Here the goal is an elastic constant C33 of 245 GPa, to within 30 GPa, among 11 crystals of space group P-6m2. I did the calculations one by one with PET-OMat-S in UPET 0.3.1.

For each candidate, the mean nearest-neighbour distance is known from earlier calculations and is shown below.

| candidate | mean nearest-neighbour distance (Å) |
|---|---|
| TaNb2N3 | 2.2367 |
| TaNb4C5 | 2.2781 |
| MnGa2SnO6 | 2.0370 |
| CuPd2Sn | 2.6311 |
| Fe5Ni | 2.4098 |
| Mn3GaFe3Bi | 2.5459 |
| CrFeB4 | 1.8775 |
| InCo3NiCu3 | 2.5169 |
| K3Li3Bi2 | 3.2529 |
| La2Zn2CoNi7 | 2.5296 |
| BaLu2Zr | 3.3120 |

Earlier results for crystals of space group P-6m2 suggest that the elastic constant C33 is mostly lower when the mean nearest-neighbour distance is larger. That guided my choice.

The first run, on K3Li3Bi2, gives 24 GPa.

The value is too low, so CuPd2Sn is tried next for its smaller mean nearest-neighbour distance of 2.6311 Å. It gives 188 GPa.

Linearly, the last two results point to a mean nearest-neighbour distance of about 2.4150 Å. The nearest remaining crystal is Fe5Ni with 2.4098 Å. It comes out at 337 GPa.

A straight line through the last two results puts the target at a mean nearest-neighbour distance of about 2.5464 Å. Of the candidates left, Mn3GaFe3Bi comes nearest with 2.5459 Å, and it gives 146 GPa.

A linear estimate from the last two results gives a mean nearest-neighbour distance of roughly 2.4754 Å, so I went with InCo3NiCu3 (2.5169 Å), the closest left, and got 249 GPa.

So this crystal is the answer, after five runs.